Which of these 10 films with (11-20) faces has an electron affinity of 4.47 eV, within 0.10 eV? To find out, we calculate the electron affinity candidate by candidate, with LDA in CP2K. The following table gives the band gap for each candidate, as obtained in earlier calculations.

```
candidate	crystal structure	film	band gap (eV)
LaCuO2(11-20)	R-3m	3.9 Å	2.457
Zn3Cd2Se2S3(11-20)	R3m	3.9 Å	2.511
GaInP2(11-20)	R3m	4.0 Å	0.553
Ga2SbP(11-20)	P3m1	8.1 Å	1.024
SnPbTeSe(11-20)	R3m	6.6 Å	0.334
MgSnN2(11-20)	R3m	3.4 Å	1.230
KScO2(11-20)	R-3m	4.8 Å	2.260
MgZn2CdO4(11-20)	P3m1	6.5 Å	1.431
GaInSb2(11-20)	P3m1	8.9 Å	0.922
YAgSe2(11-20)	P3m1	4.1 Å	1.635
```

Among films with (11-20) faces, a larger band gap has mostly gone together with a smaller electron affinity in earlier results. This helps us decide which candidate to try next.

We start the search with GaInSb2(11-20) and obtain 3.98 eV. We are below the target, and a crystal with a smaller band gap comes next: GaInP2(11-20), at 0.553 eV. Its result is 4.50 eV. Since this falls within the tolerance, this crystal is the answer, found after two runs.